The question was which of 13 crystals of four elements had a minimum optical phonon frequency of 139.28 cm⁻¹, within 5.00 cm⁻¹. It was answered by PET-OMAD-S calculations in UPET, one candidate after another.

The table below lists the bulk modulus of the candidates, taken from earlier calculations.

| candidate | structure | bulk modulus (GPa) |
|---|---|---|
| MgCd3SeS3 | R3m | 56.61 |
| AlGa2In3Sb6 | C222 | 43.47 |
| Nb2VCN2 | P3m1 | 289.52 |
| ZrTaVSi6 | P2 | 156.14 |
| CdHg2SeS2 | Cmc2_1 | 55.85 |
| Ca2LaPC | P4mm | 46.79 |
| Zn4Si3GeN8 | P-4 | 195.17 |
| Y2AlInN4 | P3m1 | 124.39 |
| Mg4TeSe2S | Cm | 44.22 |
| Al6SbAs4P | R3 | 66.42 |
| Ti3VSi3Ge | Pm | 130.87 |
| TaNbCN | Cm | 284.97 |
| In2Au2Te3S | C2 | 37.23 |

In earlier results for crystals of four elements, those with a higher bulk modulus mostly also had a higher minimum optical phonon frequency, and this trend guided the search. First, MgCd3SeS3 was calculated, giving 45.72 cm⁻¹. To raise the value, a higher bulk modulus was needed. TaNbCN, with a bulk modulus of 284.97 GPa, came next and gave 187.86 cm⁻¹. A linear estimate from the last two results placed the target near a bulk modulus of 206.92 GPa. The closest remaining candidate was Zn4Si3GeN8, at 195.17 GPa, which gave 140.46 cm⁻¹. With this, the crystal matching 139.28 cm⁻¹ had been found, after three runs.